Calculations with rVV10 in VASP were run to find the pressure that brought the lattice parameter a of GaIn3Se3S (P3m1) to 3.89 Å within 0.01 Å. The available runs covered 0, 1, 2 and 4 GPa, and nothing in between or beyond.

The starting point was 0 GPa. The result was 4.00 Å. The last result was too high. The next setting, 2 GPa, was chosen on the side indicated by the fact that pressure usually shortens the lattice parameters. It gave 3.94 Å. A straight-line estimate through the last two results gave roughly 3.7 GPa. Rounded to the nearest available setting, 4 GPa, this yielded 3.89 Å. The result met the target of 3.89 Å within the tolerance, so no further runs were made.